### Searching crystals of three elements for a wanted density

The goal is to find, among 12 crystals of three elements, one with a density of 7.718 g/cm³ to within 0.200 g/cm³. We compute the density candidate by candidate, using PBE in VASP.

Each candidate comes with a known mean atomic mass:

| candidate | structure | mean atomic mass (u) |
|---|---|---|
| LuNi4Sn | F-43m | 88.08 |
| HfSiC2 | P-4m2 | 57.65 |
| GaSbN2 | P3m1 | 54.87 |
| ZrMo2O8 | C2/c | 37.37 |
| Ni2RuSn | Heusler | 84.29 |
| LaRh2As2 | P4/nmm | 98.91 |
| Nb4CN4 | I4/m | 48.85 |
| WMoO6 | P4/n | 46.97 |
| Cu3I2Br | Cc | 87.39 |
| ScVSi2 | Pmc2_1 | 38.02 |
| WMo3Si8 | Immm | 58.03 |
| KTcO4 | I4_1/a | 33.35 |

Here is what guides the choice: among crystals of three elements, a higher mean atomic mass mostly goes with a higher density, going by earlier results. The first candidate is GaSbN2, and it gives 5.353 g/cm³. Below the target. Next is Ni2RuSn, whose mean atomic mass is higher at 84.29 u, giving 10.079 g/cm³. That is too high, so a crystal with a lower mean atomic mass comes next: WMo3Si8, with a mean atomic mass of 58.03 u. It gives 7.080 g/cm³. So this is where the search ends up after three runs. From the results so far and the rule we used to steer it, the crystal we want should have a mean atomic mass between 58.03 u and 84.29 u, with 7.718 g/cm³ as the goal. None of the candidates we haven't tried yet falls inside that range. The closest result was for WMo3Si8, at 7.080 g/cm³.